We look for the strain along [001] under uniaxial stress at which CaSe (rock salt) has a volume per atom of 26.914 Å³, within 0.040 Å³, and run PBE calculations in CP2K to find it. A run is possible at 0, +1, +2 and +3 %, and at no setting in between or beyond.

The search begins at 0 %, which gives 26.622 Å³. The current value is too low, and stretching a crystal usually gives it more volume. The search therefore continues with +2 %, where it finds 26.994 Å³. Since the results at 0 % and +2 % bracket the target, we run at +1 %, which lies in between, and obtain 26.808 Å³. Between +1 % and +2 % the result passes the target of 26.914 Å³, but both values stay outside the tolerance and no further setting is available. The best result is 26.994 Å³, at +2 %. A straight line through the two results reaches the target at about +1.6 %.